The aim is to find the strain along [11-20] under uniaxial stress for which ZnHgS2 (P3m1) has a transverse strain of 1.102 %, with a tolerance of 0.100 %. Each run is a calculation with PBEsol in SIESTA. Calculations are available only at the following settings: -3, -1.5, +1.5 and +3 %.

A first calculation at +3 % yields -1.299 %. At this point the result is too low. It is known that a crystal that is stretched in one direction usually shrinks across it. The search therefore continues with +1.5 %, and the value becomes -0.588 %. A straight line through the two latest points meets the target at roughly -2.1 %, so the next run is at the nearest available setting, -1.5 %. It yields 0.557 %. From a linear estimate based on the last two runs, the target should lie at about -2.9 %. Running at -3 %, the closest available setting, gives 1.110 %. This meets the target within the tolerance. In total the search took four runs.